Our target is a defect formation energy of 2.49 eV, with a tolerance of 0.10 eV. The candidates are 11 point defects in crystals that contain osmium. We compute their defect formation energies one by one with MACE-MPA-0 in MACE 0.3.16.

Before starting, we collect the outward shift of the neighbours of each candidate. These results come from earlier calculations and appear in the table below.

```
candidate   crystal structure                                                                                     defect  mean outward shift of neighbours (Å)
OsS2                     Pa-3                                                         Os-on-S antisite, cell of 24 atoms                                 0.045
CsRbOs4O12              F-43m                                                  O vacancy (site 2 of 2), cell of 35 atoms                                 0.141
LaOs4As12                Im-3                                                        Os-on-As antisite, cell of 34 atoms                                -0.053
Ba2LiOsO6               Fm-3m                                                               Li vacancy, cell of 39 atoms                                 0.059
CsOs2O6                 Fd-3m                                                               Cs vacancy, cell of 35 atoms                                 0.033
Ba2NaOsO6               Fm-3m                                                               Ba vacancy, cell of 29 atoms                                 0.068
TiOsP                   P-62m                                                               Ti vacancy, cell of 26 atoms                                -0.007
OsSi                       R3  Si-on-Os antisite (13-fold site), +1% biaxial strain in the (111) plane, cell of 32 atoms                                -0.014
Os                        hcp                                                               Os vacancy, cell of 35 atoms                                 0.001
EuOs4Sb12                Im-3                                                        Os-on-Sb antisite, cell of 34 atoms                                -0.229
Pt4Os                    R-3m                                                               Os vacancy, cell of 34 atoms                                -0.003
```

For point defects in crystals that contain osmium, earlier results link the outward shift of the neighbours to the defect formation energy. A larger outward shift of the neighbours mostly comes with a higher defect formation energy. The search follows this trend.

Step 1: calculate the Cs vacancy in CsOs2O6. The result is 3.14 eV. The last result lies above the target. We pick the Ti vacancy in TiOsP, since its outward shift of the neighbours of -0.007 Å is smaller. Its result is 2.81 eV. We draw a straight line through the last two results. It reaches the target near an outward shift of the neighbours of -0.046 Å. The closest candidate left is the Os-on-As antisite in LaOs4As12 (-0.053 Å), which gives 2.85 eV. The result for the Os-on-As antisite in LaOs4As12 moved away from the target. This goes against the rule of thumb. Clearly the outward shift of the neighbours is not all that counts. We continue the search. We are above the target. We therefore move to a smaller outward shift of the neighbours. The candidate the Os-on-Sb antisite in EuOs4Sb12 has -0.229 Å and gives 2.53 eV. The value matches the target within the tolerance. This crystal is the one sought, found after four runs.